The band gap of crystals that contain zinc and the search for a prescribed value

The aim is to identify, among 12 crystals that contain zinc, one with a band gap of 0.92 eV within 0.08 eV. The candidates are calculated one after the other with WC in SIESTA 5.4.2.

Values of the formation energy are available from earlier calculations for all candidates and are summarised in the following table.

<table>
<tr><th>candidate</th><th>formation energy (eV/atom)</th></tr>
<tr><td>Zn2AsI (R3m)</td><td>-0.2424</td></tr>
<tr><td>Mg2Zn5CdO8 (Pm)</td><td>-1.7624</td></tr>
<tr><td>ZnCd5Te6 (P31m)</td><td>-0.2540</td></tr>
<tr><td>MgZn2Al3Sb3Te3 (Cm)</td><td>-0.2746</td></tr>
<tr><td>ZnAg6Si (Pmm2)</td><td>0.0350</td></tr>
<tr><td>Zn2TeSe (P4/mmm)</td><td>-0.2447</td></tr>
<tr><td>Mg3ZnSe4 (P3m1)</td><td>-1.0884</td></tr>
<tr><td>Mg2ZnCdSeS3 (Cm)</td><td>-1.0855</td></tr>
<tr><td>ZnSiO3 (R32)</td><td>-2.1942</td></tr>
<tr><td>Mg2ZnSnO4 (Cmmm)</td><td>-1.8923</td></tr>
<tr><td>K4ZnSb2 (C222_1)</td><td>-0.4378</td></tr>
<tr><td>Zn7Te5SeS (Cm)</td><td>-0.3869</td></tr>
</table>

Among crystals that contain zinc, earlier results indicate that the band gap is mostly smaller where the formation energy is higher. The candidates are selected with this in mind.

The first candidate is ZnAg6Si, for which a band gap of 0.00 eV is obtained.

The value is too low. The next candidate is therefore K4ZnSb2, whose formation energy is lower, at -0.4378 eV/atom, and for which 0.98 eV is obtained.

With 0.98 eV, K4ZnSb2 meets the target of 0.92 eV, after two runs.